At which strain along [110] under uniaxial stress does the mean nearest-neighbour distance of MnSi (P2_13) come to 2.294 Å, within 0.001 Å? I answered this with calculations using PBE in GPAW. Only 0, +1, +2 and +3 % can be used as settings.

At 0 %, the first calculation yields 2.287 Å. The value so far is too low. Since stretching a crystal usually moves its atoms apart, I moved to +2 %, which gave 2.294 Å. The run at +2 % gives 2.294 Å, which meets the target of 2.294 Å.